Using LAMMPS 22 Jul 2025 and Vashishta, we look for the strain along [11-20] under uniaxial stress at which the calculated transverse strain of SiO2 (P6_222) equals 0.47 %, allowing a deviation of 0.05 %. The calculations in this exercise can only be run at the following settings: -2, -1, +1 and +2 %.

At -1 %, where we start, the calculation gives 0.29 %.

Our current result is too low, and we know that a crystal that is stretched in one direction usually shrinks across it. This tells us which side of the range to search, and the next run, with -2 %, gives 0.50 %.

This meets the target of 0.47 % within the tolerance, and the search is complete.

For an exact value of 0.47 %, interpolation between the runs gives a setting of about -1.86 %.